# Crystals of space group P2_13 that contain sulfur: search for a prescribed minimum optical phonon frequency

From a set of 10 crystals of space group P2_13 that contain sulfur, a crystal with a minimum optical phonon frequency of 90.2 cm⁻¹ is sought, with a tolerance of 3.0 cm⁻¹. The minimum optical phonon frequency is computed for one candidate at a time using PBEsol in VASP. The following table lists the candidates and their known mean atomic mass.

\begin{tabular}{lr}
\hline
candidate & mean atomic mass (u) \\
\hline
ZrSO & 46 \\
NiAsS & 55 \\
TiSO & 32 \\
PdSbS & 87 \\
NiSbS & 71 \\
SnSO & 56 \\
HfSO & 76 \\
PdAsS & 71 \\
CoAsS & 55 \\
CoSbS & 71 \\
\hline
\end{tabular}

The selection of candidates is guided by earlier results for crystals of space group P2_13 that contain sulfur, in which a higher mean atomic mass mostly goes with a lower minimum optical phonon frequency.

The search begins with SnSO. Its minimum optical phonon frequency is calculated to be 103.3 cm⁻¹.

Being above the target, this result points to a crystal with a higher mean atomic mass. NiSbS, whose mean atomic mass is 71 u, gives 91.0 cm⁻¹.

With this result the search is complete after two runs. The crystal matches 90.2 cm⁻¹ within the tolerance.